## Finding the biaxial strain in the (11-20) plane at which Nb4AlC3 (P6_3/mmc) reaches a chosen density

Here I looked for the biaxial strain in the (11-20) plane that gives Nb4AlC3 (P6_3/mmc) a density of 7.180 g/cm³, allowing a deviation of 0.010 g/cm³. All runs used r2SCAN in VASP 6.6.1. Keep in mind that we can only run the calculations at -2.25, -1.5, -0.75 and 0 %, so the answer has to be one of those settings.

A first run at 0 % gives 6.962 g/cm³. The current result is too low, and stretching a crystal usually lowers its density. Putting those two together, the next setting to try was −1.5 %. It gave 7.109 g/cm³.

The last two points, joined by a straight line, hit the target at about −2.22 %. The nearest setting to that is −2.25 %, which comes out at 7.181 g/cm³. This result is within the tolerance, which ends the search.